We want to find the strain along [001] under uniaxial stress at which TaNb5As2P4 (Imm2) has a volume per atom of 16.78 Å³, give or take 0.01 Å³. To find it, we run SevenNet-0 calculations in SevenNet 0.13.0. The available settings are limited to -1, -0.5, 0, +0.5 and +1 %.

The first run, at 0 %, gives 16.81 Å³.

Our current value is too high, and stretching a crystal usually gives it more volume. The search therefore moves to −1 %, which gives 16.75 Å³.

The last two runs, joined by a straight line, put the target at roughly −0.50 %. At −0.5 %, the closest setting to that, the result is 16.78 Å³.

The result is close enough to the target, so we are done after three runs.